Among 11 crystals that contain boron, we look for a formation energy of -1.1604 eV/atom, within 0.0600 eV/atom. One candidate at a time, PET-OMAD-S+D3(BJ) calculations in UPET give the formation energy.

Previous calculations supply the volume per atom for all candidates. We list them here.

```
candidate     structure  volume per atom (Å³)
Al2BSb2As         I-4m2                 22.43
AlB5As6           P-6m2                 18.65
AlB7N8             Amm2                  9.50
ScInBN3              Cm                 11.12
GaAg2BTe2Se2         C2                 23.12
GaAg2BTeSe3          P1                 21.50
Sr2MgB2S6          C2/m                 19.69
AlGa2B3N6           P-6                 11.76
Al5BN6              R32                  9.29
AlBN2            Pmc2_1                  7.93
ScB7N8               Cm                  9.20
```

We choose candidates using a trend from earlier results for crystals that contain boron: where the volume per atom is larger, the formation energy is mostly higher.

1. Our first calculation, for AlBN2, yields -1.2528 eV/atom.
2. Since the value is too low, we try Al5BN6, which has a larger volume per atom (9.29 Å³). It gives -1.3158 eV/atom.
3. The result for Al5BN6 runs against the rule of thumb, so other factors besides the volume per atom play a part. We need a higher result, so we take AlB7N8, with a larger volume per atom of 9.50 Å³. The calculation gives -1.1687 eV/atom.

So this crystal is the one we look for, found after three runs.